**Which of the crystals that contain sulfur has the wanted effective hole mass**

Here is a search problem. Which of these 13 crystals that contain sulfur has an effective hole mass of 0.37 mₑ to within 0.09 mₑ? We answer it with VASP 6.6.1 at the mBJ level, one candidate after another. All crystal structures were first relaxed with PBE, and the calculations were then done on those structures.

The table below lists the band gap of each candidate, known from earlier calculations.

| candidate | structure | band gap (eV) |
|---|---|---|
| Mg3Zn2Cd3Se3S5 | Cm | 2.90 |
| Li3PSe2S2 | P-42m | 2.66 |
| SnPbTeS | R3m | 0.67 |
| Cd4Hg2Se5S | P3m1 | 0.92 |
| Mg2ZnCdS4 | I-42m | 3.75 |
| BeCd2SeS2 | P3m1 | 2.10 |
| ZnHgS2 | P3m1 | 1.59 |
| Be2Cd3S5 | R3m | 2.83 |
| CsLi3S2 | P-3m1 | 4.39 |
| KPS3 | C2/m | 2.88 |
| ScAl3Ga4S12 | R3 | 2.21 |
| K6BiSbS8 | Cm | 2.01 |
| Li2HfWS6 | R3 | 1.01 |

To choose the next candidate, we use a trend from earlier results for crystals that contain sulfur: where the band gap is larger, the effective hole mass is mostly larger too. First up is Li3PSe2S2, with a result of 2.07 mₑ. Since the result exceeds the target, the next candidate has a smaller band gap. This is Cd4Hg2Se5S (0.92 eV), which gives 0.36 mₑ. That matches the target of 0.37 mₑ, so the search ends with this crystal.